A series of PBEsol calculations in GPAW 26.7.0 was undertaken to establish the biaxial strain in the (0001) plane at which the mean nearest-neighbour distance of Zn3CdS4 (P3m1) lies within 0.001 Å of 2.344 Å. The runs are restricted to -1, 0, +1 and +2 %, and no other settings are available.

The initial run was made at 0 % and produced 2.339 Å. Because stretching a crystal usually moves its atoms apart, a value that is too low indicates which side of the range to pursue. The run at +2 % was chosen on that basis and yields 2.349 Å. A linear estimate from the last two results places the target at about +1.0 %. The run was made at +1 %, the closest setting available, and yielded 2.344 Å. This lies within the tolerance of the target, and the search is concluded after three runs.